The density of crystals of space group Pmn2_1: locating a target value

This example searches among 11 crystals of space group Pmn2_1. The goal is a density of 5.25 g/cm³, within 0.09 g/cm³. Each run calculates one candidate with PBE in VASP. The table lists the known mean atomic mass of each candidate.

```
candidate  mean atomic mass (u)
GeSn2O3                    59.7
Ti2SeS                     51.7
Be3CdTe4                   81.2
Ge4BC3                     42.2
LuAl3N4                    39.0
LiTmH4                     30.0
Al4BSbP2                   37.8
Be3CdS4                    33.5
ScAl3N4                    22.7
ScAl3As4                   53.2
Be3CdSe4                   56.9
```

What do earlier results tell us? For crystals of space group Pmn2_1, the density is mostly higher when the mean atomic mass is higher. We pick candidates with this in mind.

We start with Al4BSbP2. The result is 3.00 g/cm³.

We are too low. A crystal with a higher mean atomic mass should help. Be3CdTe4 has 81.2 u and gives 5.28 g/cm³.

The search ends here, since this crystal is the one we looked for.